We have 11 crystals of two elements. We want one whose effective electron mass is 0.6 mₑ, give or take 0.1 mₑ. The effective electron mass comes from LDA calculations in Quantum ESPRESSO 7.5, one crystal after another. The crystal structures were relaxed beforehand with PBEsol. Each candidate's band gap has been calculated before. The values are listed below.

| candidate | structure | band gap (eV) |
|---|---|---|
| MgS | zinc blende | 3.217 |
| LiO | P6_3/mmc | 2.120 |
| RbH | rock salt | 2.487 |
| BaTe | rock salt | 1.399 |
| Y2O3 | P-3m1 | 4.104 |
| CdS | zinc blende | 0.831 |
| Li3P | P6/mmm | 0.861 |
| RbN3 | P4/mmm | 3.592 |
| HfO2 | I4_1/amd | 4.435 |
| PtN2 | Pa-3 | 1.663 |
| CO2 | P4_12_12 | 6.461 |

Among crystals of two elements, earlier results link band gap and effective electron mass: those with a larger band gap mostly have a larger effective electron mass. This helps us pick.

For MgS, the first candidate, the effective electron mass is 0.2 mₑ. Since the result is too low, we choose a crystal with a larger band gap. This is CO2, at 6.461 eV. Its result is 0.9 mₑ. From a straight line through the two most recent points, a band gap of about 5.071 eV is expected to meet the target. Among those left, HfO2 (4.435 eV) is nearest, and its result is 0.6 mₑ. This is the crystal we wanted. It took three runs.